The task is to find, among 14 crystals of space group C2/m, a crystal whose density is 6.0 g/cm³ within 0.2 g/cm³. Each candidate is calculated in turn with CHGNet 0.3.0, using the chgnet package.

Known values of the mean atomic mass for the candidates are listed here.

| candidate | mean atomic mass (u) |
|---|---|
| WP2 | 81.93 |
| Al3Ag | 47.20 |
| HfGe3O8 | 43.70 |
| Pb7SeS6 | 122.98 |
| Hf3SiO8 | 57.63 |
| NiCu | 61.12 |
| Na2CrFeF6 | 26.78 |
| V6O13 | 27.03 |
| Ni2Cu5 | 62.16 |
| Al3Ir | 68.29 |
| Ti2TaNbO8 | 41.47 |
| Ti3SiO8 | 24.97 |
| Zr3SiO8 | 35.81 |
| TaV3O8 | 38.48 |

Among crystals of space group C2/m, a higher mean atomic mass mostly goes with a higher density, as earlier results show. The search uses this to pick candidates.

Starting with Pb7SeS6, the density comes out as 7.4 g/cm³.

The result is too high. With a lower mean atomic mass of 81.93 u, WP2 is next and gives 9.1 g/cm³.

For WP2, the result lies further from the target than before. This shows that the mean atomic mass does not determine everything. To bring the value down toward the target, we pick a crystal with a lower mean atomic mass, namely Ti2TaNbO8 with 41.47 u. It yields 6.0 g/cm³.

This crystal is the one sought, and the search ends.